We want the mean nearest-neighbour distance of Zn2PI (single layer) at 2.400 Å, within 0.005 Å. Calculations with PET-OMat-S+D3(BJ) in UPET 0.3.1 tell us which share of I replaced by Cl achieves this. The answer has to come from a fixed set of settings, because runs are possible only at 0, 33.3, 66.7 and 100 %.

A first calculation at 100 % gives 2.342 Å.

Our first choice is the setting at one end of the range, and the result is too low. Only one side is left to search. We continue with 33.3 %, which gives 2.386 Å.

A linear estimate from the last two runs points to about 12 %. We run at 0 %, the closest setting we have, and get 2.410 Å.

The search ends without a match. Between the neighbouring settings 0 % and 33.3 % the result crosses 2.400 Å, yet both miss the tolerance. 0 % gives the nearest value, 2.410 Å, and the crossing lies at about 14 % by linear interpolation.

All runs from the steps above appear below, listed in the order we made them.

<table>
<tr><th>share replaced (%)</th><th>mean nearest-neighbour distance (Å)</th></tr>
<tr><td>100</td><td>2.342</td></tr>
<tr><td>33.3</td><td>2.386</td></tr>
<tr><td>0</td><td>2.410</td></tr>
</table>